**Which biaxial strain in the (11-20) plane gives MgHf2ZnO6 (R3) the band gap we want?**

The task is to find the biaxial strain in the (11-20) plane at which MgHf2ZnO6 (R3) has a band gap of 4.159 eV, within 0.005 eV, using PBEsol calculations in VASP. The search is confined to -0.5, 0, +0.5 and +1 %, as these are the only settings at which runs can be made.

At 0 %, the starting point, the result is 4.202 eV.

Too high, then. To learn which way the value moves, a second calculation at +0.5 % follows, and it yields 4.162 eV. That meets the target within the tolerance, so no further runs are needed.